Using PBE in CP2K, I look for the biaxial strain in the (010) plane at which WMoSe4 (Pmmn) reaches a minimum direct gap of 1.13 eV, within 0.01 eV. Before these calculations, all structures were relaxed with PBE+D3(BJ). I can run calculations only at the following settings: -0.5, 0, +0.5 and +1 %.

The first run, at 0 %, gives 1.07 eV.

This is too low. A single run does not tell me the direction, so I add a run at +1 % and get 1.13 eV.

This meets the target within the tolerance, which ends the search after two runs.